Among 14 crystals of space group Pmm2, we search for an estimated Vickers hardness of 3.10 GPa, with a tolerance of 0.10 GPa. The estimated Vickers hardness is calculated for one candidate after another, with PET-OMAD-S in UPET. The table below lists the bulk modulus of each candidate. These values come from earlier calculations.

| candidate | bulk modulus (GPa) |
|---|---|
| Al2In2As3P | 63 |
| AlGaSbAs | 56 |
| GaIn3As3N | 68 |
| In4Sb3P | 46 |
| GaInSbP | 56 |
| Al2Ga2SbAs3 | 61 |
| InBAsP | 89 |
| GaIn3Sb2AsP | 50 |
| Al4Sb3P | 56 |
| Ga4Sb3P | 55 |
| Si11Ge | 86 |
| Al4As3P | 71 |
| InB3Sb4 | 80 |
| Al4SbAs2P | 66 |

I used a trend from earlier results for crystals of space group Pmm2. In these, a higher bulk modulus mostly comes with a higher estimated Vickers hardness.

The search begins with Ga4Sb3P. Its estimated Vickers hardness is 4.46 GPa. That value is too high. We move to a lower bulk modulus and take In4Sb3P, whose bulk modulus is 46 GPa. The result is 3.09 GPa. This is within the tolerance of the target. So this is the crystal we were looking for.